A change in volume per atom of 3.13 %, within 0.10 %, is wanted from one of 9 phosphorus-doped crystals. Calculations with PBEsol in VASP test the candidates one after another. The table below shows the distance to the site's neighbours of each candidate, as found in earlier calculations.

\begin{tabular}{lrrr}
\hline
candidate & crystal structure & defect & mean distance to neighbours (Å) \\
\hline
Al2SbAs & Pmn2\_1 & P-doped, cell of 32 atoms & 2.4104 \\
LiC & Immm & P-doped, cell of 32 atoms & 1.6294 \\
TiMoN2 & P-3m1 & P-doped, cell of 36 atoms & 2.2837 \\
Zn6Be2TeSeS6 & Pm & P-doped, cell of 32 atoms & 2.2632 \\
HfTiCN & P4mm & P-doped, cell of 32 atoms & 2.3613 \\
Zn6SeS5 & P3m1 & P-doped, cell of 48 atoms & 2.2883 \\
Si7Sn & I-42m & P-doped, cell of 32 atoms & 2.3443 \\
Si13Ge3 & Cm & P-doped, cell of 32 atoms & 2.3716 \\
GaIn2As3 & P3m1 & P-doped, cell of 36 atoms & 2.5393 \\
\hline
\end{tabular}

Among phosphorus-doped crystals, those with a larger distance to the site's neighbours mostly have a smaller change in volume per atom, according to earlier results. The search follows this.

The first calculation, for P-doped Al2SbAs, gives a change in volume per atom of -0.73 %. Since the value is too low, the next candidate has a smaller distance to the site's neighbours. That is P-doped LiC, with 1.6294 Å. Its result is 3.10 %. That matches the target of 3.13 %. The search ends here.